# Finding the pressure that gives ZnSiN2 (P-6m2) a wanted lattice parameter a

The question here is which pressure gives ZnSiN2 (P-6m2) a lattice parameter a of 3.095 Å, within 0.002 Å. We calculate the lattice parameter a with PBE+D3(BJ), using GPAW. Our runs are limited to the settings 0, 3, 6 and 12 GPa.

The first run, at 0 GPa, gives 3.141 Å. The current value is too high, and pressure usually shortens the lattice parameters. The next setting is therefore 3 GPa. It returns 3.127 Å.

Drawing a straight line through the last two results, we place the target at about 9.9 GPa. At 12 GPa, the nearest setting we can use, the result is 3.094 Å. This meets the target of 3.095 Å within the tolerance, and the search finishes after three runs.